Screening crystals of space group P-43m that contain chlorine for a target band gap

We search 11 crystals of space group P-43m that contain chlorine for a band gap of 2.308 eV. The tolerance is 0.200 eV. Candidates are calculated one after the other with r2SCAN in VASP. The known mean atomic masses of the candidates are as follows.

```
candidate  mean atomic mass (u)
Cu4I3Cl                   83.79
Ag4Br3Cl                  88.33
Cu3AgCl4                  55.04
Na3LiCl4                  27.21
Cu4ICl3                   60.93
Ag4BrCl3                  77.22
Sr4Cl5F3                  48.73
Ca4Cl5F3                  32.88
Cs4NCl                    96.85
Mg4Cl5F3                  27.62
LiAg3Cl4                  59.04
```

The choice follows a trend from earlier results for crystals of space group P-43m that contain chlorine: where the mean atomic mass is higher, the band gap is mostly smaller.

1. The search begins with Ag4Br3Cl, which gives 1.512 eV.
2. Below the target, the search moves to a lower mean atomic mass and takes Ag4BrCl3 (77.22 u). This gives 1.565 eV.
3. Since this is too low, a crystal with a lower mean atomic mass is taken next: Cu4ICl3, with a mean atomic mass of 60.93 u, which gives 1.023 eV.
4. The result for Cu4ICl3 moved away from the target, against the rule of thumb. So mean atomic mass is not all that counts. The search goes on. Since the value is too low, we try Sr4Cl5F3. Its mean atomic mass of 48.73 u is lower. The result is 5.802 eV.
5. A linear estimate from the last two results points to a mean atomic mass near 57.65 u. The closest remaining candidate is LiAg3Cl4 (59.04 u). Its result is 2.322 eV.

It meets the target within the tolerance. The search ends after five runs.